## Screening crystals that contain indium for a target Debye temperature

The question is which of 13 crystals that contain indium has a Debye temperature of 403.3 K, within 20.0 K. The Debye temperature is calculated for one candidate at a time with PET-OMat-S in UPET.

Values of mean nearest-neighbour distance known from earlier calculations are listed below for each candidate:

```
candidate    structure  mean nearest-neighbour distance (Å)
AlGa2InS6           R3                                2.424
ZnIn3Se3S        Pm-3m                                2.869
K2InCoF6         Fm-3m                                2.281
Ga3In4Sb7          R3m                                2.765
V3In2N          P4_132                                2.310
Al2GaIn2P5          Cm                                2.418
GaIn4Sb3As2         Cm                                2.675
NbInCS             R3m                                2.385
Sc5InN6            R32                                2.158
In2Te5            I4/m                                2.893
TiIn2CoN4        P-6m2                                2.051
Li2In5Ag        I4/mmm                                3.132
ZnInSiN3            Cc                                1.863
```

Among crystals that contain indium, Debye temperature mostly falls as mean nearest-neighbour distance rises according to earlier results. This trend was used to pick the next candidate.

For Ga3In4Sb7, taken as the first candidate, 197.3 K is obtained. This is too low, so a crystal with a smaller mean nearest-neighbour distance is taken next: Sc5InN6, with a mean nearest-neighbour distance of 2.158 Å. It gives 566.5 K. A linear estimate from the last two results places the target near a mean nearest-neighbour distance of 2.426 Å. The closest remaining candidate is AlGa2InS6, at 2.424 Å, which gives 311.9 K. A straight line through the last two results puts the target at a mean nearest-neighbour distance of about 2.329 Å. Of the remaining candidates, V3In2N comes nearest (2.310 Å), and it gives 400.8 K. This crystal is thus the one that was sought, found after four runs.